Using PBE+rVV10L in VASP, I vary the biaxial strain in the (0001) plane until the minimum direct gap of NaInSe2 (R-3m) is 0.99 eV to within 0.02 eV. I can only run the calculations at 0, +1.2, +2.4 and +3.6 %.

The first run, at 0 %, gives 1.16 eV.

My starting point was already at the end of the range, and the result there was too high. That leaves only one direction to go, so the next run was +2.4 %, which gave 0.99 eV. Close enough to 0.99 eV. Search done.